**Which of the crystals of space group P4_12_12 has the wanted band gap?**

Which of these 8 crystals of space group P4_12_12 has a band gap of 7.268 eV, within 0.100 eV? To answer that, the candidates were calculated one at a time with PBE0@PBE in GPAW. For the crystal structures, a relaxation with another method, PBEsol, was done first. What we did know from the start is the mean atomic mass of each crystal:

| candidate | mean atomic mass (u) |
|---|---|
| TeO2 | 53 |
| SO2 | 21 |
| ZnP4 | 38 |
| GeO2 | 35 |
| SeO2 | 37 |
| SnF2 | 52 |
| LiAlO2 | 16 |
| SiO2 | 20 |

The choice is guided by earlier results for crystals of space group P4_12_12: in those, a higher mean atomic mass mostly came with a smaller band gap. I started with SO2, which gives 4.982 eV. This is less than the target, which points toward a lower mean atomic mass. LiAlO2, with 16 u, gives 7.205 eV. This is close enough to the target of 7.268 eV, so the search ends here, after two runs.